## Finding the biaxial strain in the (010) plane at which HfGe2SnO8 (Cmm2) has a given band gap

We want the band gap of HfGe2SnO8 (Cmm2) to be 1.261 eV, within 0.050 eV. The question is which biaxial strain in the (010) plane gives this. Calculations with PBEsol in Quantum ESPRESSO 7.5 answer it. The runs can be done at -2.4, -1.2, 0, +1.2 and +2.4 %. No other settings are possible.

First, a run at 0 %. This gives 1.790 eV. This is too high. One run does not show which way to go. So a second run is made at -1.2 %. It gives 2.053 eV. Draw a straight line through the last two results. It meets the target near +2.4 %. We run at +2.4 %, the closest setting. The result is 1.272 eV. This value is close enough to the target of 1.261 eV. The search stops here.